# Screening of point defects in crystals that contain hafnium for a specified change in volume per atom

Using PBE+D3(BJ) in GPAW 26.7.0, we calculated the change in volume per atom for one candidate at a time in order to find which of 8 point defects in crystals that contain hafnium reaches -9.8 % within 0.3 %.

Prior calculations have established the distance to the site's neighbours of all the candidates, and we summarise them as follows.

\begin{tabular}{lrrr}
\hline
candidate & crystal structure & defect & mean distance to neighbours (Å) \\
\hline
HfS2 & CdI2 type & 16.7\% N, +3\% biaxial strain in the (0001) plane & 2.0634 \\
Hf2TeSe3 & P-3m1 & 16.7\% N & 2.1629 \\
Hf4Te3Se5 & Cm & 20\% P & 2.5663 \\
Hf3SeS5 & P3m1 & Te-doped, cell of 36 atoms & 2.8603 \\
ZrHf3Se5S3 & P3m1 & Bi-doped, cell of 36 atoms & 2.8096 \\
HfTiSe2S2 & Pm & Bi-doped, cell of 24 atoms & 3.0164 \\
HfSnS4 & P3m1 & 25\% Sb & 2.6244 \\
HfSe2 & CdI2 type & 25\% P & 2.5899 \\
\hline
\end{tabular}

In previous work on point defects in crystals that contain hafnium, crystals with a larger distance to the site's neighbours were found for the most part to have a larger change in volume per atom. This observation informed the order in which candidates were examined. The first candidate, Hf4Te3Se5 with 20% P, gave a change in volume per atom of -3.8 %. To lower the value, a candidate with a smaller distance to the site's neighbours was selected. Hf2TeSe3 with 16.7% N, with 2.1629 Å, gave -9.7 %. As the value lies within the tolerance, this is the crystal sought, found after two runs.